# Selection of a crystal from hydrogen vacancies by its defect formation energy

Which of 12 hydrogen vacancies reaches a defect formation energy of 1.59 eV? A deviation of up to 0.10 eV is accepted. The candidates are calculated one after the other, using r2SCAN in VASP. The outward shift of the neighbours of each candidate is known from earlier calculations. The values are listed below.

| candidate | crystal structure | defect | mean outward shift of neighbours (Å) |
|---|---|---|---|
| CsKHCl | P4mm | H vacancy, cell of 31 atoms | 0.67 |
| Sr2FeH6 | Fm-3m | H vacancy, cell of 35 atoms | 0.03 |
| HfH2 | I4/mmm | H vacancy, cell of 23 atoms | -0.03 |
| V2H | I4_1/amd | H vacancy, cell of 23 atoms | -0.09 |
| NaH2N | Fddd | H vacancy, cell of 31 atoms | 0.04 |
| LiH2N | I-4 | H vacancy (site 2 of 2), cell of 31 atoms | 0.04 |
| LaH2 | fluorite | H vacancy, cell of 47 atoms | 0.06 |
| MgH2 | Pbcn | H vacancy, cell of 23 atoms | 0.01 |
| Na2H | CdI2 type | H vacancy, cell of 26 atoms | 0.06 |
| LaYH6O6 | P-6 | H vacancy (site 2 of 2), cell of 27 atoms | 0.12 |
| TiH2 | fluorite | H vacancy, cell of 47 atoms | -0.03 |
| H4NF | P6_3mc | H vacancy (site 2 of 2), cell of 35 atoms | 0.61 |

Earlier results for hydrogen vacancies show a trend. Those with a larger outward shift of the neighbours mostly have a higher defect formation energy. This guides the choice of candidates.

1. Run 1: the H vacancy in H4NF. Result: 3.10 eV.
2. Since the value is too high, the H vacancy in LaYH6O6 follows. Its outward shift of the neighbours of 0.12 Å is smaller. The calculation gives 2.70 eV.
3. Too high. The next pick is the H vacancy in V2H, whose outward shift of the neighbours is smaller, at -0.09 Å. It gives 0.15 eV.
4. A linear estimate from the last two results gives an outward shift of the neighbours of about 0.03 Å. The closest remaining candidate is the H vacancy in Sr2FeH6, with 0.03 Å. Its result is 1.61 eV.

The tolerance is met. This crystal is the result of the search.